Which of 10 sheets that contain tungsten has an electron affinity of 3.582 eV, within 0.020 eV? To answer this, PBE+D3(BJ) calculations are run in VASP on one candidate after another.

For each candidate, the mean nearest-neighbour distance is already known from earlier calculations. These values are listed below.

```
candidate                           form  mean nearest-neighbour distance (Å)
WMo2Se6                     single layer                               2.5322
WMo2Se2S4                   single layer                               2.4286
Cu2WS4                          3 layers                               2.2607
Au2WS4                          2 layers                               2.3269
WS3                             2 layers                               2.2041
WMoSe2S2                        3 layers                               2.4431
WMoTe4                          2 layers                               2.7403
WMo3S8                      single layer                               2.4026
WSe2       turned 180°, Se over a hollow                               2.5375
WTeS                        single layer                               2.5067
```

Earlier results for sheets that contain tungsten indicate that a larger mean nearest-neighbour distance mostly goes together with a smaller electron affinity. The choice of candidates was based on this.

For WMoSe2S2, the first candidate, the electron affinity is 4.086 eV. Since the result lies above the target, the next candidate should have a larger mean nearest-neighbour distance. This is WSe2, with 2.5375 Å, and its calculation gives 3.595 eV. The result agrees with the target of 3.582 eV within the tolerance, and the search among the crystals ends here.